Which of the films with (110) faces comes closest to the target electron affinity

Which of 11 films with (110) faces has an electron affinity of 3.71 eV, within 0.05 eV? To answer this, we calculated the electron affinity of the candidates one at a time, with HSE06 in VASP 6.6.1. Before these calculations, the crystal structures had been relaxed with LDA. The band gap of each candidate is known from earlier calculations and is listed in the table below.

| candidate | crystal structure | film | band gap (eV) |
|---|---|---|---|
| Cs2NaScF6(110) | Fm-3m | 12.1 Å | 7.79 |
| TiO2(110) | I4_1/amd | 6.6 Å | 3.73 |
| CdO(110) | zinc blende | 14.2 Å | 1.32 |
| ScInN2(110) | P4/mmm | 6.8 Å | 0.76 |
| Ga2S3(110) | Imm2 | 13.7 Å | 3.50 |
| GaSb(110) | zinc blende | 10.7 Å | 1.03 |
| GaAs(110) | Pa-3 | 9.7 Å | 0.93 |
| ZnTe(110) | zinc blende | 10.6 Å | 2.50 |
| InAlN2(110) | I-42d | 6.6 Å | 2.16 |
| CdTe(110) | zinc blende | 6.8 Å | 2.29 |
| Zn2Ge2As3P(110) | – | 8 Å, P at the surface | 1.03 |

Since earlier work on films with (110) faces found that a larger band gap usually accompanies a smaller electron affinity, the candidates were chosen with this in mind.

1. We began with CdO(110) and obtained an electron affinity of 5.23 eV.
2. The result was too high. We therefore chose a candidate with a larger band gap, TiO2(110) with 3.73 eV, and obtained 3.71 eV.

With this result the sought crystal had been found, and no further candidates were examined.